**Share of Pd replaced by Ni as a route to a target mean nearest-neighbour distance in Pd4SiGe3 (P2_1/m)**

Task: find the share of Pd replaced by Ni that gives Pd4SiGe3 (P2_1/m) a mean nearest-neighbour distance of 2.3626 Å, within 0.0080 Å. The answer comes from PBEsol calculations done in the unnamed code. Only 0, 25, 62.5, 75 and 100 % are possible as settings for the runs.

A first run at 0 % gives 2.4729 Å.
The first run used a setting at one end of the range, and its result was too high. Only settings on one side of it remain. The next run uses 25 % and gives 2.4174 Å.
Drawing a straight line through the last two results puts the target near 50 %. The next run is at 62.5 %, the nearest setting available, and gives 2.3672 Å.
That lies within the tolerance around the target of 2.3626 Å. The search stops here.